**Search over pressure for a target density of BaLiF3 (cubic perovskite)**

The target is a density of 5.597 g/cm³ for BaLiF3 (cubic perovskite), with a tolerance of 0.020 g/cm³. The setting varied is pressure, and each point is calculated with rev-vdW-DF2 in Quantum ESPRESSO. Runs are restricted to 0, 2, 4, 6 and 8 GPa, with no intermediate settings possible.

The first run, at 0 GPa, gives 5.229 g/cm³. The search moves to 2 GPa, because the value is too low and pressure raises the density. The result there is 5.361 g/cm³.

A linear estimate from the last two points gives about 5.6 GPa. The closest setting available, 6 GPa, gives 5.597 g/cm³. That matches the target of 5.597 g/cm³ within the tolerance, and the search stops here.